# Progress on finding the biaxial strain in the (0001) plane that gives AlGaInAs3 (P3m1) the wanted density

The question for this part of the work was at what biaxial strain in the (0001) plane the density of AlGaInAs3 (P3m1) comes to 4.777 g/cm³, within 0.020 g/cm³. We answered it with MACE-MPA-0 calculations in MACE. Our runs are restricted to -4.5, -3, -1.5 and 0 %, which means any answer must come from among these points.

The search opened with a run at -4.5 %, which gave 5.041 g/cm³. The value obtained so far was too high, and since stretching a crystal usually lowers its density, the search moved to -1.5 %, which gave 4.826 g/cm³. The last step went in the right direction but not far enough, so we continued further to 0 %, which gave 4.720 g/cm³. With the neighbouring settings -1.5 % and 0 % bracketing the target of 4.777 g/cm³ but neither result within the tolerance, the search concluded without success. Of the two, -1.5 % came nearest, at 4.826 g/cm³. Linear interpolation between them gives an estimate of about -0.8 %.